**Searching among crystals of space group Cc that contain phosphorus for a given formation energy**

The task is to find which of 13 crystals of space group Cc that contain phosphorus has a formation energy of -0.9434 eV/atom, within 0.0300 eV/atom. The formation energy is calculated with r2SCAN in VASP 6.6.1, one candidate at a time.

We begin from the volume per atom of the candidates, available from earlier calculations and listed below.

| candidate | volume per atom (Å³) |
|---|---|
| Nb3AsP2 | 16.47 |
| LiPSe2 | 21.83 |
| In2CdSnAs3P | 27.75 |
| Ga3AsP2 | 21.01 |
| Si5GeP8 | 20.66 |
| Ga3As2P | 21.85 |
| In3AsP2 | 26.62 |
| CdSnAsP | 26.89 |
| AlIn2P3 | 23.78 |
| GaIn2AsP2 | 24.58 |
| Nb2AsP | 16.74 |
| Al3GaP4 | 20.43 |
| Al3BP4 | 18.06 |

In earlier results for crystals of space group Cc that contain phosphorus, the crystals whose volume per atom is larger mostly have a formation energy that is higher. This trend guides the choice. First we calculate In2CdSnAs3P, which gives -0.2716 eV/atom. Since the value is too high, the next candidate is Al3BP4, with a smaller volume per atom of 18.06 Å³. Its result is -0.5182 eV/atom. This is too high, so the next candidate should have a smaller volume per atom: Nb3AsP2, with a volume per atom of 16.47 Å³. It gives -0.9937 eV/atom. A straight line through the last two results puts the target at a volume per atom of about 16.64 Å³. Of the remaining candidates, Nb2AsP comes nearest, at 16.74 Å³, and it gives -0.9447 eV/atom. Its result lies within the tolerance of the target, so this is the crystal sought, found after four runs.